Work function as a selection criterion for films that contain arsenic

The 14 films that contain arsenic considered here are calculated one at a time with r2SCAN in the unnamed plane-wave code, until one gives a work function of 3.295 eV within 0.080 eV. Earlier calculations give the mean nearest-neighbour distance of every candidate, as set out in the following table.

| candidate | crystal structure | film | mean nearest-neighbour distance (Å) |
|---|---|---|---|
| Ga2AgAsSe2(100) | I-4m2 | 10.0 Å | 2.4473 |
| Sr2As(100) | I4/mmm | 7.1 Å | 3.2144 |
| LaAs(110) | rock salt | 11.0 Å | 3.0136 |
| NiAsO4(100) | I4_1md | 9.3 Å | 1.8051 |
| FeAsSe(010) | P2_1/c | 14.5 Å | 2.3037 |
| PdAsSe(110) | P2_13 | 8.6 Å | 2.4125 |
| AuSnAs(100) | C2 | 10.0 Å | 2.5467 |
| TaGeAs(0001) | – | 9 Å, As at the surface | 2.6387 |
| Hf4BiAsP2(11-20) | P-6m2 | 9.3 Å | 2.5611 |
| Nb4As3P(010) | Cm | 5.1 Å | 2.5017 |
| In2AgAsSe2(100) | I-4m2 | 6.4 Å | 2.5991 |
| CuGeAsSe(11-20) | R3m | 5.9 Å | 2.3741 |
| La5As4P(100) | Immm | 6.5 Å | 3.0112 |
| Zr2AsN(110) | P4/mmm | 5.0 Å | 2.3017 |

Earlier results for films that contain arsenic show that those with a larger mean nearest-neighbour distance mostly have a smaller work function. This guides the choice of candidate.

The first calculation, for CuGeAsSe(11-20), yields 5.293 eV. The value lies above the target, so La5As4P(100), whose mean nearest-neighbour distance of 3.0112 Å is larger, is calculated next, giving 3.350 eV. With the target of 3.295 eV met within the tolerance, the search ends here, after two runs, with this crystal.